At which strain along [100] under uniaxial stress does the mean nearest-neighbour distance of TaVO5 (Cm) reach 1.7997 Å, within 0.0010 Å? Calculations with PET-OMAD-S in UPET can answer this. Runs were possible at a fixed set of settings only. These were 0, +1.5, +3 and +4.5 %.

At 0 %, the calculation gives 1.7896 Å. The current value is too low. Here the physics helps, since stretching a crystal usually moves its atoms apart. The next setting is therefore +1.5 %. It gives 1.7960 Å. A linear estimate from the last two results points to about +2.4 %. We run the closest setting, +3 %, and get 1.8027 Å. So the search stops here. The results for +1.5 % and +3 %, which are neighbours, enclose 1.7997 Å. Still, neither is within the tolerance. The closer result belongs to +3 %: 1.8027 Å. A straight line between the two would meet the target at about +2.3 %.